This search looks for the share of Sc replaced by Y that brings the volume per atom of ScAlInN3 (P3m1) to 11.31 Å³ (tolerance 0.05 Å³). Calculations use r2SCAN in the unnamed plane-wave code. The available settings are limited to 0, 25, 50, 75 and 100 %, and the answer must be sought among these.

The first run, at 0 %, gives 10.76 Å³. First run was at the edge of the available settings, and the value fell short. That leaves only settings on one side to try. Running 25 % next: 11.05 Å³.

A straight line through the last two runs hits the target at about 47 %. The nearest available setting is 50 %, which gives 11.34 Å³. This falls within the tolerance of the target, and the search ends after three runs.